Among 12 crystals of space group Fmm2, one with a minimum direct gap of 3.0 eV, within 0.2 eV, is wanted. The calculations are done with r2SCAN in VASP, candidate by candidate. We start from the volume per atom of each candidate, which earlier calculations have already provided:

```
candidate     volume per atom (Å³)
In4TeSeS2                     28.8
Si3SnO8                       19.9
In4TeSe2S                     29.1
Li2ZnGeSe2S2                  21.3
Cs2Tl2Br3Cl3                  37.4
Si3Sn                         24.7
Ba3Ti2O7                      14.4
Y3GeN3O2                      12.6
ZnAg2GeSe2S2                  23.1
Lu3GeN3O2                     12.0
ZrSi3O8                       20.5
Si3CO8                        15.4
```

For crystals of space group Fmm2, a larger volume per atom has mostly gone together with a smaller minimum direct gap in earlier results, and this helps us decide which candidate to try. For Ba3Ti2O7, the first candidate, the calculated minimum direct gap is 2.7 eV. The value lies below the target. We therefore choose a crystal with a smaller volume per atom, namely Y3GeN3O2 (12.6 Å³), which gives 2.9 eV. This result meets the tolerance, so this crystal is the one we wanted.